### Transverse strain of SnSiO4 (C2) as a function of strain along [010] under uniaxial stress

For SnSiO4 (C2), which strain along [010] under uniaxial stress gives a transverse strain of 0.44 % within 0.05 %? Calculations with MACE-MPA-0 in MACE decide. Only the settings -1.5, -0.75, +0.75 and +1.5 % are available for calculation.

First result, at +0.75 %, is -0.24 %.

It is known that a crystal that is stretched in one direction usually shrinks across it. With the value too low, the search moves to -0.75 %, which gives 0.23 %.

A straight line through the last two runs reaches the target at about -1.42 %. The nearest available setting is -1.5 %, which gives 0.46 %.

That meets the target of 0.44 % within the tolerance, so no further run is needed.